# Which of the films that contain boron has the wanted surface energy

The question is which of 12 films that contain boron has a surface energy of 2.7 J/m² to within 0.1 J/m². The surface energy is obtained candidate by candidate from PBEsol calculations in GPAW 26.7.0.

For reference, the table lists the mean nearest-neighbour distance of each candidate, taken from earlier calculations.

```
candidate      crystal structure    film  mean nearest-neighbour distance (Å)
CoB(100)                    Pnma   5.1 Å                                1.902
InBP2(11-20)                 R3m   3.6 Å                                2.037
Co2MoB4(001)                Immm  12.4 Å                                1.925
AlInBAs3(100)               Imm2   5.7 Å                                2.311
AlBN2(010)                Pmc2_1  10.0 Å                                1.657
BP(110)              zinc blende  14.4 Å                                1.936
MoB4(110)                   Immm   5.1 Å                                1.805
YNi2B2C(100)              I4/mmm   7.0 Å                                1.823
AlBP2(100)                  C2/m  11.7 Å                                2.006
MnFeB2(010)               Pmc2_1  12.1 Å                                1.936
B6As(0001)                  R-3m   7.9 Å                                1.745
BAs(110)             zinc blende  16.9 Å                                2.049
```

Earlier results for films that contain boron show that those with a larger mean nearest-neighbour distance mostly have a lower surface energy, and we use this to guide the choice of the next candidate. BAs(110) is calculated first, and its surface energy is 1.7 J/m². Since the result is below the target, we turn to a crystal with a smaller mean nearest-neighbour distance, namely CoB(100) (1.902 Å). It gives 3.5 J/m². That is too high, so the next candidate should have a larger mean nearest-neighbour distance: InBP2(11-20), with 2.037 Å, which gives 0.3 J/m². As this falls short, the next choice is Co2MoB4(001), whose mean nearest-neighbour distance of 1.925 Å is smaller, and its result is 2.7 J/m². This is the crystal we were looking for, so the search ends here after four runs.